The task is to find a crystal with a volume per atom of 13.8 Å³ among 11 crystals of space group Cm. A result within 0.9 Å³ counts. We run PET-OMAD-S in UPET, one candidate at a time. To guide the choice, we use the mean atomic mass. It is known for all candidates, as listed below.

| candidate | mean atomic mass (u) |
|---|---|
| Al3GaB2N6 | 21 |
| In3B3As2P4 | 54 |
| Ti7TaSiC3 | 48 |
| Al7BN8 | 19 |
| Hg6Te5Se | 160 |
| Ti4Al3Mo | 46 |
| In2Ag2Si | 95 |
| Zr2Hf3C2N3 | 78 |
| Sr3La4 | 117 |
| Zr2TiGeO8 | 36 |
| NaZrTiBiO6 | 47 |

For crystals of space group Cm, past results show a trend. When the mean atomic mass is higher, the volume per atom is mostly larger as well. We let this guide the search.

Candidate one is Sr3La4, with a result of 40.3 Å³.

Since the value exceeds the target, the next candidate should have a lower mean atomic mass. This is Al7BN8, at 19 u, which yields 9.9 Å³.

Draw a straight line through the last two results. It puts the target at a mean atomic mass of about 32 u. Of the candidates left, Zr2TiGeO8 comes nearest, at 36 u. It gives 13.1 Å³.

This crystal is the one we were looking for.